### Finding the share of Ga replaced by Al that gives Ga3As2P (P3m1) a chosen mean nearest-neighbour distance

This section looks for the share of Ga replaced by Al at which Ga3As2P (P3m1) has a mean nearest-neighbour distance of 2.4064 Å. A deviation of 0.0004 Å is allowed. The calculations use PET-MAD-S 1.6 in UPET. We were limited to runs at 0, 33.3, 66.7, 77.8 and 100 %.

The search begins at 33.3 %. Here the result is 2.4083 Å.

The result is above the target. With only one run, the direction is not yet known. A second run at 77.8 % gives 2.4110 Å.

The last two runs define a straight line. This line reaches the target at roughly 2 %. The run at the nearest setting, 0 %, gives 2.4064 Å.

This value is close enough to 2.4064 Å. No further runs are needed.